The question is which strain along [1-100] under uniaxial stress gives Zn5Se2S3 (R3m) a volume per atom of 20.046 Å³, allowing a deviation of 0.020 Å³. I answer it with VASP, at the LDA level. For this question I am restricted to runs at -2.4, -1.2, 0, +1.2 and +2.4 %.

I start at 0 % and obtain 19.851 Å³. Because stretching a crystal usually gives it more volume, a value that is too low tells me which side to search. I choose +2.4 % and obtain 20.043 Å³. This meets the target of 20.046 Å³ within the tolerance, so no further run is needed.